Among 15 crystals that contain gallium, we look for one with a density of states near the Fermi level of 0.252 states/eV per atom, within 0.030 states/eV per atom. The density of states near the Fermi level is calculated with PBEsol in VASP for one candidate after another.

Earlier calculations give the following values of mean nearest-neighbour distance for the candidates.

```
candidate,structure,mean nearest-neighbour distance (Å)
LaGa2Ni,Cmmm,2.606
Cs2GaTlCl6,P4/mmm,2.787
Ga3InSb2N2,Cm,2.176
Ga3SbAs3P,Pm,2.440
Eu3Ga,Fm-3m,3.283
GaIn2AuP4,Pmm2,2.405
Ga2InSbN2,P3m1,2.119
GaSbTe2Se,Imm2,2.891
GaIn3Te3Se,Immm,2.916
MgMn2GaNi4,R-3m,2.462
Ga4InAs2N3,R3m,2.060
Ti3V3GaGe,R3,2.488
LiGaAg2,Heusler,2.704
ZrMnGa2,Cmmm,2.674
CrGaF5,Immm,1.896
```

We let earlier results for crystals that contain gallium guide the choice. In those, a larger mean nearest-neighbour distance mostly came with a higher density of states near the Fermi level. First we calculate LaGa2Ni and find 0.727 states/eV per atom. Too high, then, and so the next candidate should have a smaller mean nearest-neighbour distance. We take Ga3InSb2N2 (2.176 Å) and find 0.268 states/eV per atom. This crystal meets the requirement, which completes the search.